Screening crystals that contain tungsten for a target shear modulus

Here the candidates are 9 crystals that contain tungsten, and the target is a shear modulus of 115 GPa within 5 GPa. We compute it with PET-OMat-S in UPET for one crystal at a time. The table below lists the volume per atom for each candidate, taken from earlier calculations.

| candidate | structure | volume per atom (Å³) |
|---|---|---|
| Ta2W2MoN5 | C2 | 10.574 |
| HfCo2WSi2 | Pmc2_1 | 13.441 |
| HfW3Si3Ge | Pm | 15.344 |
| VWB2 | Amm2 | 9.789 |
| HfWO4 | P4/nmm | 10.809 |
| Ta2WC3 | I4/mmm | 10.977 |
| TaNbWC3 | P3m1 | 11.048 |
| TiWSnTe6 | Cm | 29.150 |
| Hf3Fe8W | P3m1 | 13.425 |

Earlier results for crystals that contain tungsten show that those with a larger volume per atom mostly have a lower shear modulus. We use this to decide which candidate to try next. Starting with Ta2WC3, we find a shear modulus of 180 GPa. That is too high, so the next candidate has a larger volume per atom: HfW3Si3Ge, with 15.344 Å³. It gives 91 GPa. A linear estimate from the last two points suggests a volume per atom near 14.166 Å³. The closest remaining candidate is HfCo2WSi2, at 13.441 Å³, which gives 117 GPa. After three runs, HfCo2WSi2 gives 117 GPa and meets the target, so we stop.